Task: find the isotropic strain at which the volume per atom of Ag (fcc) reaches 19.11 Å³, within 0.07 Å³. Calculations use PBE in the unnamed code. Results can be obtained only for -0.58, -0.55, 0, +0.23, +2.32 and +2.64 %.

At 0 %, the first calculation gives 17.85 Å³.
The value so far is too low. Since a stretched lattice has more volume per atom, the next setting is +0.23 %. It gives 17.98 Å³.
A straight line through the last two runs reaches the target at about +2.229 %. The nearest available setting is +2.32 %. It gives 19.13 Å³.
That meets the target of 19.11 Å³ within the tolerance. No further runs are needed.